This section determines the biaxial strain in the (0001) plane at which the density of NiRu (R-3m) reaches 9.99 g/cm³, within 0.02 g/cm³. The question is answered by calculations with LAK in VASP 6.6.1. Only the settings 0, +1, +2 and +3 % are accessible to calculation.

The search begins at 0 %, where the result is 10.41 g/cm³.

The result so far is too high. The relation that stretching a crystal usually lowers its density determines the side on which the search continues, and the calculation at +2 % yields 10.13 g/cm³.

A linear estimate based on the last two results places the target near +3.0 %. The run is therefore made at +3 %, the closest available setting, and yields 9.99 g/cm³.

The result is therefore close enough to the target of 9.99 g/cm³, and the search ends after three runs.